Which biaxial strain in its plane gives Mo3TeS5 (single layer) a minimum direct gap of 2.15 eV, within 0.02 eV? We address this with HSE06@PBE calculations in GPAW. Structural relaxation preceded these calculations and used PBEsol. Calculations are available only at 0, +0.5, +1 and +2 %.

At 0 %, the first calculation yields 2.21 eV. The first run used a setting at one end of the range and gave a value that is too high. Only settings on one side remain. The next run therefore uses +1 %, which gives 2.08 eV. A linear estimate places the target near +0.46 %. The closest available setting is +0.5 %. The run gives 2.15 eV. The target, 2.15 eV, is thus met within the tolerance. In total the search took three runs.